Using UPET with PET-MAD-S 1.6, we change the biaxial strain in the (001) plane for HfTi3Si4 (Pmmm) until its strain normal to the plane lies within 0.070 % of 0.781 %. You can run the calculation at -1, -0.5, +0.5 and +1 %, but at no other setting.

The run at −0.5 % comes first and returns 0.445 %. The value so far is too low. Since a crystal that is stretched in a plane usually gets thinner across it, the next setting is −1 %, which gives 0.795 %. That meets the target 0.781 % within the tolerance. Search complete after two runs.